There are 10 point defects in crystals that contain indium to choose from, and the target is a change in volume per atom of 5.780 %, within 0.300 %. Each candidate gets its own GFN1-xTB calculation in tblite 0.8.0.

The table below lists the distance to the site's neighbours of each candidate, taken from earlier calculations.

| candidate | crystal structure | defect | mean distance to neighbours (Å) |
|---|---|---|---|
| Ga3InN4 | Amm2 | 8.33% Pb, −0.5% biaxial strain in the (010) plane | 2.2169 |
| Al3In3AsP5 | P3m1 | Sn-doped, cell of 48 atoms | 2.5786 |
| AlGaIn2P4 | R3m | 25% Te | 2.8307 |
| In4AsP3 | Amm2 | Sn-doped, cell of 32 atoms | 2.7729 |
| Al2Ga3InP6 | P3m1 | 11.1% Si | 2.2821 |
| Al2InP3 | P3m1 | Pb-doped, −2.4% biaxial strain in the (0001) plane, cell of 24 atoms | 2.6596 |
| AlInP2 | I-4m2 | Zn-doped, cell of 32 atoms | 2.5629 |
| InP | wurtzite | 25% Sb | 2.7828 |
| AlIn4P5 | R3m | 25% Zn | 2.5417 |
| In4SbAs3 | P-43m | Se-doped, cell of 32 atoms | 2.6783 |

For point defects in crystals that contain indium, earlier calculations suggest that the change in volume per atom is mostly larger when the distance to the site's neighbours is larger. The choice of candidates follows that trend. The first candidate is Sn-doped In4AsP3, and its change in volume per atom comes out as 1.678 %. Below the target, then. Next in line is AlGaIn2P4 with 25% Te, chosen for its larger distance to the site's neighbours of 2.8307 Å, and it gives 8.686 %. By a linear estimate from the last two results, the target lies near a distance to the site's neighbours of 2.8067 Å. The closest remaining candidate is InP with 25% Sb, at 2.7828 Å, which yields 5.843 %. This is the crystal the search was looking for, found after three runs.